Suppose we need the Fermi velocity of Re (hcp) to be 4.518 ×10⁵ m/s, within 0.070 ×10⁵ m/s. We find the biaxial strain in the (0001) plane that achieves this by calculating with PBEsol in VASP at one setting after another. Keep in mind that the search is limited to the settings -2.4, -1.2, 0, +1.2 and +2.4 %, because runs can only be carried out at these.

To start, we try 0 %, which gives 5.164 ×10⁵ m/s. This is too high, and a single run does not tell us which way to go. So we make a second run, at -1.2 %, which gives 5.580 ×10⁵ m/s. A straight line through the last two runs reaches the target at about +1.9 %. The nearest available setting is +2.4 %, which gives 4.499 ×10⁵ m/s. That is close enough to the target of 4.518 ×10⁵ m/s, and no further runs were needed. In total the search took three runs.